Here the search runs over 12 crystals that contain silicon: the aim is a band gap of 4.0 eV, within 0.2 eV, and each candidate is calculated on its own with r2SCAN+D3(BJ) in VASP 6.6.1. Each structure had first been relaxed with PBE, a separate method from that used for the calculations themselves.

The candidates and their known values of mean atomic mass are these:

\begin{tabular}{lrr}
\hline
candidate & structure & mean atomic mass (u) \\
\hline
Si2GeSn3O12 & P1 & 37.61 \\
Si2GeN4 & P2\_1/m & 26.40 \\
Si2GeN4 & Pm & 26.40 \\
SiC & Pmma & 20.05 \\
Mg3In3Si2 & Pm & 59.19 \\
Mg3In3SiGe & Pm & 64.76 \\
Si3Pb2C5 & Cm & 55.87 \\
ZnAg2SiSe4 & C2 & 78.14 \\
SiO2 & I4/mmm & 20.03 \\
BaMg4Si3 & P4/mmm & 39.85 \\
SiO2 & C2/c & 20.03 \\
SiGe5N8 & Pm & 35.95 \\
\hline
\end{tabular}

Looking at earlier results for crystals that contain silicon, a higher mean atomic mass generally comes with a smaller band gap. This trend, limited to crystals that contain silicon, shapes the search.

1. The first candidate is SiO2 (C2/c), with a band gap of 6.2 eV.
2. The last result is too high. Going to a higher mean atomic mass means Si2GeSn3O12, with 37.61 u, and its result is 3.0 eV.
3. A straight line through the last two points suggests a mean atomic mass near 32.12 u. Of those left, SiGe5N8 (35.95 u) comes closest, and yields 2.8 eV.
4. The result for SiGe5N8 moved away from the target, against the rule of thumb, so the mean atomic mass is not all that counts. The search goes on. To bring the value up, the next choice has a lower mean atomic mass: Si2GeN4 (P2_1/m), at 26.40 u, giving 4.1 eV.

That settles it: this is the crystal that meets the target of 4.0 eV.